We look for a crystal with a density of 4.376 g/cm³, give or take 0.100 g/cm³, among 10 crystals that contain tellurium. The calculations use PET-MAD-S 1.6 in UPET and are done for one candidate at a time.

The mean atomic mass is already known for every candidate, as listed below.

| candidate | structure | mean atomic mass (u) |
|---|---|---|
| ZnHg2Te3 | Imm2 | 142 |
| Hg3Te2S | P3m1 | 148 |
| Cd2Sn2Te3Se | C2/m | 116 |
| ZnHgTeSe | R3m | 118 |
| Zn5PbTe5Se | P3m1 | 104 |
| Mg2Zn2Te3S | Pmm2 | 74 |
| ZnHgTeS | P3m1 | 106 |
| PtTe | R-3m | 161 |
| MgZnTe2 | R-3m | 86 |
| TiSn3TeS7 | R3m | 63 |

Earlier calculations on crystals that contain tellurium show that the density mostly increases with the mean atomic mass. This rule, which we apply only to crystals that contain tellurium, guides the choice.

The first candidate is Cd2Sn2Te3Se, and its density comes out as 6.622 g/cm³.

We are above the target, so we move to Mg2Zn2Te3S, with a lower mean atomic mass of 74 u. Its result is 4.364 g/cm³.

The result fits the target of 4.376 g/cm³, so this is the crystal we wanted. In all, the search took two runs.